Finding the biaxial strain in the (001) plane that gives Mn2AsP (Pmc2_1) a chosen in-plane stress

The biaxial strain in the (001) plane is varied until the in-plane stress of Mn2AsP (Pmc2_1) comes to 3.02 GPa, within 0.40 GPa. The runs use PBE in VASP. The search is limited to the settings -1.5, -0.75, +0.75 and +1.5 %, since runs are possible there and nowhere else.

The first run, at +1.5 %, gives 3.90 GPa. The current result is too high, and more stretching needs more tensile stress. The search therefore continues with -0.75 %, which gives -2.12 GPa. The results at -0.75 % and +1.5 % bracket the target. The next run is at +0.75 %, in between, and gives 2.01 GPa. The target of 3.02 GPa falls between two neighbouring settings, +0.75 % and +1.5 %. Neither result is close enough. The closer of the two is +1.5 %, which gives 3.90 GPa. Drawing a straight line between the results, the target corresponds to about +1.15 %.